## Which of the crystals of space group R3m has the required maximum zone-centre phonon frequency without LO shift

The problem is to find which of 14 crystals of space group R3m has a maximum zone-centre phonon frequency without LO shift of 260.5 cm⁻¹, within 20.0 cm⁻¹. The maximum zone-centre phonon frequency without LO shift is calculated with PBEsol in GPAW 26.7.0, for one candidate at a time.

Each candidate's mean atomic mass is known already, and the table below lists it.

```
candidate,mean atomic mass (u)
MgPbSe2,97.4
GeSnSeS,75.6
MoSiC2,37.0
LaLuCO,85.5
MgZnTe2,86.2
Al2O3,20.4
Si6GeSn,45.0
AlCdPS,50.6
AlBN2,16.5
LiAuI2,114.4
ZnHgS2,82.5
Zn2TeS,72.6
CsIO3,61.6
In2CS,68.4
```

Since earlier results for crystals of space group R3m show that a higher mean atomic mass mostly accompanies a lower maximum zone-centre phonon frequency without LO shift, we let the mean atomic mass guide the choice.

The search starts at Al2O3, whose calculated maximum zone-centre phonon frequency without LO shift is 847.8 cm⁻¹. Too high a value calls for a higher mean atomic mass. The next candidate is MgZnTe2, at 86.2 u, and it yields 266.2 cm⁻¹. This crystal is therefore the one sought, and the search ends here.